Target mean nearest-neighbour distance of SrS (rock salt): scan over strain along [001] under uniaxial stress

The aim was to find the strain along [001] under uniaxial stress at which the mean nearest-neighbour distance of SrS (rock salt) reached 2.984 Å, within 0.001 Å. This was answered with WC calculations in SIESTA. Only the settings 0, +1, +2 and +3 % were available for the runs.

The first run, at +1 %, gave 2.988 Å. The value was too high. With only one run, the direction was unknown, so a second run followed at +3 %, giving 2.981 Å.

From the last two runs, a linear estimate pointed to about +2.1 %. At +2 %, the nearest setting available, the result was 2.984 Å. The value lay within the tolerance, which ended the search.